### Matching a wanted cohesive energy within crystals that contain indium

To find which of 13 crystals that contain indium reaches a cohesive energy of 3.87 eV/atom within 0.03 eV/atom, the candidates are calculated in turn with PBEsol in VASP. Before these calculations, the structures had been relaxed with a different method, r2SCAN.

The following table gives the mean atomic mass of every candidate, which is known in advance.

| candidate | mean atomic mass (u) |
|---|---|
| Al3InAs4 (Amm2) | 62 |
| AlInAsP (P3m1) | 62 |
| Al2In2As3P (Amm2) | 67 |
| Al3InP4 (Pmm2) | 40 |
| AlInBP3 (Cm) | 41 |
| Al3InP4 (Amm2) | 40 |
| In2AsP (P-4m2) | 84 |
| AlInBAs3 (Cm) | 63 |
| LiInTe2 (P3m1) | 94 |
| Al3InAs4 (Pmm2) | 62 |
| AlInSbAs (P3m1) | 85 |
| MgInAsSe (R3m) | 73 |
| InP (zinc blende) | 73 |

Previous results for crystals that contain indium point to a common trend, in which candidates with a higher mean atomic mass mostly have a lower cohesive energy. This trend is used to pick the next candidate.

The search begins with Al3InP4 (Pmm2), which gives 4.20 eV/atom. The result is above the target. The search therefore moves to a crystal with a higher mean atomic mass, Al3InAs4 (Amm2) (62 u), which gives 3.84 eV/atom. That meets the target of 3.87 eV/atom within the tolerance, and the search stops after two runs.